A value of the pressure is looked for at which the maximum zone-centre phonon frequency without LO shift of LuAl2BiO6 (P4/mmm) lies within 3.0 cm⁻¹ of 828.5 cm⁻¹. The calculations are done in VASP with PBE. Runs are restricted to a fixed set of settings, namely 0, 2.5, 5, 7.5 and 10 GPa.

A value of 777.4 cm⁻¹ is found in the first run, which is made at 0 GPa. The first run was made at an end of the range, and the value obtained was too low. Only the settings on one side therefore remain, so 2.5 GPa is tried next. It gives 791.0 cm⁻¹. The next setting is found with a straight line through the last two runs, which meets the target at about 9.4 GPa. At 10 GPa, the nearest setting available, a value of 828.8 cm⁻¹ is obtained. The required accuracy has been reached, and the search is finished with three runs.